# Finding a target minimum direct gap among crystals that contain arsenic

We have 12 crystals that contain arsenic. We want one whose minimum direct gap is 0.175 eV, give or take 0.040 eV. The minimum direct gap comes from LDA calculations in GPAW, one crystal after another. These calculations start from structures relaxed with PBEsol. The table below gives the mean atomic mass of all candidates. These values are known beforehand.

```
candidate,mean atomic mass (u)
CsHgAs3O6 (R3),59
NbAsO4 (Cmmm),39
GaAlAs2 (P3m1),62
Ga3AlAs4 (P3m1),67
Tl3AsSe2S (Cm),125
Al2Ga2SbAs3 (R3m),67
Al2GaSb2As (Cm),74
Ga3AsP2 (Cm),58
AlIn5As3P3 (P3m1),77
Tl3AsS3 (R3m),112
Al3BiAs2 (Imm2),73
Ga3As2P (I-4m2),65
```

Among crystals that contain arsenic, earlier results link mean atomic mass and minimum direct gap: those with a higher mean atomic mass mostly have a smaller minimum direct gap. This helps us pick.

For Al3BiAs2, the first candidate, the minimum direct gap is 0.516 eV. This is too high. So the next crystal should have a higher mean atomic mass. We take AlIn5As3P3, with mean atomic mass 77 u. It gives 0.171 eV. This is the crystal we wanted. It took two runs.